The aim is to find the biaxial strain in the (100) plane at which SnO (P4/nmm) has a density of 6.61 g/cm³, within 0.01 g/cm³. The density is calculated with LDA in CP2K. Only the settings -1.6, -0.8, 0, +0.8 and +1.6 % are accessible to the calculations.

A first calculation at 0 % gives 6.71 g/cm³. The current value is too high. Since stretching a crystal usually lowers its density, the next run moves to +0.8 %, which gives 6.66 g/cm³. Fitting a straight line to the last two results puts the target near +1.60 %. The run is made at +1.6 %, the nearest available setting, and gives 6.61 g/cm³. The run at +1.6 % gives 6.61 g/cm³, which meets the target of 6.61 g/cm³. The search is complete after three runs.

The table that follows summarizes every run, in the order in which it was made.

```
strain (%)  density (g/cm³)
0                      6.71
0.8                    6.66
1.6                    6.61
```